**Search over biaxial strain in the (010) plane for a chosen band gap of MgSiN2 (Pna2_1)**

The question was at which biaxial strain in the (010) plane the band gap of MgSiN2 (Pna2_1) would be 3.88 eV, with a tolerance of 0.01 eV. It was answered by runs with PBE in CP2K 2026.2. At no setting other than -0.5, 0, +0.5 and +1 % was a run possible.

Starting at 0 %, the calculation returned 3.98 eV. The value lay above the target. Since a single run gave no direction, a second was made at +0.5 %, giving 3.93 eV. A straight line through the last two runs reached the target at about +1.00 %. The nearest available setting, +1 %, gave 3.88 eV. This lay within the tolerance, and no further settings were tried.